The question is which of 10 crystals of space group Cmmm has a Young's modulus of 455.7 GPa, within 10.0 GPa. It is answered by calculating the Young's modulus of the candidates one by one, with r2SCAN in VASP.

Earlier calculations have provided the formation energy of all candidates. They are collected in the following table.

| candidate | formation energy (eV/atom) |
|---|---|
| Al3Ni5 | -0.57 |
| TiSi3O8 | -2.96 |
| NbSi | -0.33 |
| Co2IrSn3 | -0.06 |
| AlMo | -0.16 |
| Al3Pt5 | -0.96 |
| SiGeO4 | -2.36 |
| TaMo | -0.10 |
| Al3Pd5 | -0.84 |
| GeSnO4 | -1.86 |

In earlier results for crystals of space group Cmmm, crystals with a higher formation energy mostly showed a lower Young's modulus. Candidates are therefore picked with this trend in mind.

The calculation is first made for Al3Pt5, giving 219.8 GPa.

A lower formation energy should bring the value up, so TiSi3O8 is chosen, with -2.96 eV/atom. Its result is 460.0 GPa.

This crystal is therefore the one that was looked for, and the search is complete.